The question is which biaxial strain in the (010) plane brings the volume per atom of FeNiP (Pm) to 11.204 Å³, within 0.020 Å³. It is answered with PET-OMat-S in UPET 0.3.1. Values are available at -2, -1, 0, +1 and +2 %. Other settings have no entries.

The search begins at 0 %, with a result of 11.033 Å³.
The value so far is too low. Since stretching a crystal usually gives it more volume, the next run uses +2 %. It gives 11.211 Å³.
The result is within the tolerance, so no further run is needed.
Interpolating between the runs gives about +1.92 % for exactly 11.204 Å³.